Among 12 crystals of space group P-4m2 that contain germanium, one with an elastic constant C11 of 162.9 GPa within 3.0 GPa is searched for. Each candidate is calculated in turn with MACE-MPA-0 using MACE 0.3.16.

From previous calculations, the formation energy is available for each candidate. These values are given below.

| candidate | formation energy (eV/atom) |
|---|---|
| Si2GeSn | 0.1083 |
| Si3Ge | 0.0134 |
| SiGeSn2 | 0.0796 |
| NiPd2MoGe2 | -0.2279 |
| TaSi3Ge4 | 0.3007 |
| Nb2Co2SiGe | -0.4557 |
| SiGe3 | 0.0093 |
| Ca2MgGe2Pb | -0.2515 |
| Ge3Sn | 0.0402 |
| SiGe2Sn | 0.0800 |
| GePb2C | 0.8879 |
| NiPd2RuGe2 | -0.3388 |

In choosing among the candidates, use is made of the observation that, for crystals of space group P-4m2 that contain germanium, a higher formation energy mostly goes with a lower elastic constant C11.

First, TaSi3Ge4 is calculated. Its elastic constant C11 is 97.9 GPa.

The result is too low. SiGe3, whose formation energy is lower at 0.0093 eV/atom, follows and gives 142.6 GPa.

A straight line through the last two points meets the target at a formation energy of about -0.1230 eV/atom. The nearest remaining crystal is NiPd2MoGe2 (-0.2279 eV/atom), which gives 163.1 GPa.

With three runs made in total, this crystal is identified as the one sought.